Which share of Te replaced by Se gives MgZnCd2Te4 (I-4) a bulk modulus of 45.9 GPa? A result within 0.6 GPa counts as a hit. Runs are made with PBEsol in the unnamed plane-wave code. The calculations can be done only at 0, 25, 50, 75 and 100 %.

We begin with 100 %. This gives 53.5 GPa. The first run sits at one end of the available settings. Its value is too high. Settings on one side remain to be tried. Next comes 50 %, with a result of 47.1 GPa. The last step went the right way but not far enough. So we go further, to 25 %. It gives 44.3 GPa. The settings 25 % and 50 % are neighbours. The target of 45.9 GPa lies between their results. Neither result is within the tolerance. The closer one is 50 %, with 47.1 GPa. A straight line between the two results reaches 45.9 GPa at about 39 %.